The task is to bring the maximum zone-centre phonon frequency without LO shift of WS2 (P6_3/mmc) to 443.2 cm⁻¹, within 1.0 cm⁻¹, by changing the biaxial strain in the (0001) plane. Each run is a GFN1-xTB calculation in tblite 0.8.0. The choice is limited to -2, -1, 0, +1 and +2 %. A run at a setting in between is not possible.

We begin with 0 % and obtain 449.7 cm⁻¹. The result is too high, and one run cannot tell us which way to move. At +2 % we get 437.4 cm⁻¹. We draw a straight line through the last two results. It meets the target near +1.1 %. We run at +1 %, the closest setting, and get 443.7 cm⁻¹. This meets the target. The search is over after three runs.